**Which of the films with (11-20) faces comes closest to the wanted surface energy**

This search runs through 11 films with (11-20) faces to find a surface energy of 1.74 J/m², allowing 0.07 J/m². Calculations with PBEsol in GPAW are done for one crystal at a time. The table lists the mean nearest-neighbour distance of each candidate, taken from earlier calculations.

| candidate | crystal structure | film | mean nearest-neighbour distance (Å) |
|---|---|---|---|
| BeGeAsP(11-20) | R3m | 3.8 Å | 2.19 |
| AlIn2P2N(11-20) | P3m1 | 7.7 Å | 2.23 |
| PbS(11-20) | NiAs type | 8.1 Å | 2.75 |
| AlInCO(11-20) | P3m1 | 8.5 Å | 1.94 |
| TiS(11-20) | WC type | 6.4 Å | 2.39 |
| Al3CoCu(11-20) | P3m1 | 8.1 Å | 2.40 |
| TaN(11-20) | WC type | 5.9 Å | 2.10 |
| Ga2SbAs(11-20) | P3m1 | 4.2 Å | 2.46 |
| CaLiGaAs2(11-20) | P3m1 | 4.2 Å | 2.51 |
| TiSiC2(11-20) | P6_3mc | 8.1 Å | 1.88 |
| BeGeAs2(11-20) | P3m1 | 5.7 Å | 2.27 |

For films with (11-20) faces, earlier results indicate that the surface energy is mostly lower where the mean nearest-neighbour distance is larger. This serves as a guide.

The search starts with TiS(11-20), which gives 1.93 J/m².

The value lies above the target. Next comes Ga2SbAs(11-20), which has a larger mean nearest-neighbour distance, namely 2.46 Å, and gives 0.45 J/m².

A straight line through the two most recent points reaches the target at a mean nearest-neighbour distance of roughly 2.40 Å. The nearest candidate left is Al3CoCu(11-20), at 2.40 Å, and its result is 1.78 J/m².

This crystal is the one sought, and the search ends.